Calculations with PET-OMAD-S, run in UPET, were used to find the pressure that brings the volume per atom of MgTe (P6_3/mmc) to 28.581 Å³, allowing a deviation of 0.200 Å³. For this question the available runs cover 0, 2, 4, 6 and 8 GPa only.

The search begins at 8 GPa, where the result is 26.825 Å³. So far the result is too low. It is known that pressure lowers the volume per atom, so 6 GPa is the natural next step, and it gives 27.695 Å³. By a linear estimate from the last two runs, the target should lie near 4.0 GPa. Using the closest available setting, 4 GPa, gives 28.634 Å³. The value is close enough to the target of 28.581 Å³, which ends the search after three runs.

Below, the same runs are set out one per row, following the order in which they were made.

```json
[
  {"pressure (GPa)": 8, "volume per atom (Å³)": 26.825},
  {"pressure (GPa)": 6, "volume per atom (Å³)": 27.695},
  {"pressure (GPa)": 4, "volume per atom (Å³)": 28.634}
]
```